This page tracks a search: what number of layers brings the minimum direct gap of GaInSe2 (P-3m1) to 0.860 eV, to within 0.050 eV? The calculations use PBEsol+D3(BJ) in SIESTA. All structures come from a prior relaxation with PBE+D3(BJ). We can run the calculations only at 1, 2, 3 and 4 layers.

Starting at 1 layer, we obtain 1.729 eV.

We begin at the edge of the range and get a value that is too high. This leaves one direction open, so we continue with 3 layers and obtain 0.890 eV. This meets the target of 0.860 eV within the tolerance, which ends the search after two runs.